Using PBE in VASP, runs on FeCoB2 (Pmn2_1) are made at several values of thickness of a film with (100) faces until the net spin moment per atom comes to 0.31 μB, within 0.01 μB. It should be recorded that runs were possible at 4.5, 6, 7.5 and 9 Å and at no other settings.

The first run, at 4.5 Å, gave 0.37 μB.

Because the first run was made at the extreme setting and its result was too high, the search can proceed in one direction only. The run at 7.5 Å followed and gave 0.29 μB.

With the target between the values at 4.5 Å and 7.5 Å, the intermediate setting 6 Å was tried. It gave 0.31 μB.

This result falls within the accepted tolerance around the target of 0.31 μB. No further setting was tested.

The table below records each of these runs in the sequence in which it was performed.

```
thickness (Å)  net moment per atom (μB)
4.5                                0.37
7.5                                0.29
6                                  0.31
```